# Setting the mean nearest-neighbour distance of Ga2In2AsP3 (Pmm2) through the choice of strain along [100] under uniaxial stress

Task: find the strain along [100] under uniaxial stress at which Ga2In2AsP3 (Pmm2) has a mean nearest-neighbour distance of 2.432 Å ± 0.001 Å, using PET-OMAD-S in UPET 0.3.1. No setting other than -2, -1, 0, +1 and +2 % can be run.

The run at 0 % comes first and returns 2.428 Å. The current result is too low. Because stretching a crystal usually moves its atoms apart, the step goes to +2 %. It gives 2.434 Å. From a straight line through the last two points, the target lies at about +1.3 %. At +1 %, the nearest available setting, the run gives 2.432 Å. The result is close enough to 2.432 Å, and the search ends here.